**Matching a required Debye temperature within crystals that contain tantalum**

We search 12 crystals that contain tantalum for a Debye temperature of 312.95 K within 9.00 K, running PET-MAD-S 1.6 in UPET 0.3.1 on one candidate after another. Below, the table shows the mean atomic mass already available for all candidates.

```
candidate,structure,mean atomic mass (u)
TaAl6W,P4/mmm,65.8
ZrHfTa2Si2,Fmm2,114.6
Ta2Nb5VN8,P3m1,61.8
TaNbBiAs,Cm,139.4
Ti3TaSi4,Pm,54.6
Ba2LaTaO6,Fm-3m,69.1
Ti4Ta2WMoSi8,Amm2,66.1
TaWSi4,C2/m,79.5
TaWSiC,P3m1,101.2
K2TaSbO6,P4/mmm,47.7
TaVN,P3m1,82.0
Ta3Nb3CN2,P3,95.7
```

Within crystals that contain tantalum, a higher mean atomic mass mostly means a lower Debye temperature, as earlier results show. This trend steers the selection.

The first calculation, for Ba2LaTaO6, returns a Debye temperature of 356.98 K. Above target. Next comes TaVN, with a higher mean atomic mass (82.0 u), and the result is 407.41 K. TaVN breaks the rule of thumb and moves the value away from the target. Other factors besides mean atomic mass clearly matter, so the search proceeds. To bring the value down, we pick a crystal with a higher mean atomic mass, ZrHfTa2Si2 at 114.6 u. It gives 369.23 K. Too high. The next choice is TaNbBiAs, with a higher mean atomic mass of 139.4 u, and it returns 318.30 K. The result lies within the tolerance, so this is the crystal we look for, found after four runs.